Which of 13 crystals that contain selenium has a transverse speed of sound of 2.61 km/s, within 0.08 km/s? The transverse speed of sound is calculated with PBEsol in VASP 6.6.1 for one candidate at a time. Each candidate's mean atomic mass is known beforehand and appears in the table below.

```
candidate	mean atomic mass (u)
Sr3SeS2 (P-3m1)	68
Ba3SeS2 (P-3m1)	93
Ni3Se2 (R32)	67
AlAgSe2 (I-42d)	73
HfSe2 (Pca2_1)	112
Cd3HgSe4 (P-43m)	107
SrZrSeO2 (P4/mmm)	58
Sr2SeS (P4/mmm)	72
ZnBe3Se2S2 (R3m)	39
Sr4SeO3 (Pm-3m)	60
Pb2TeSe (P4/mmm)	155
HgSe (zinc blende)	140
GePbSe2 (P4/mmm)	109
```

For crystals that contain selenium, earlier results indicate that the transverse speed of sound is mostly lower where the mean atomic mass is higher. The search uses this as a guide.

Calculated first, Pb2TeSe gives 1.83 km/s. With the result below the target, HfSe2 is chosen for its lower mean atomic mass of 112 u. It gives 2.10 km/s. The value falls short, so the choice falls on a lower mean atomic mass: Ba3SeS2 (93 u) yields 2.30 km/s. A straight line through the last two results puts the target at a mean atomic mass of about 64 u. Of those left, Ni3Se2 comes nearest (67 u), and it gives 2.65 km/s. Since this is within the tolerance of the target value, this crystal is the one that was looked for, found after four runs.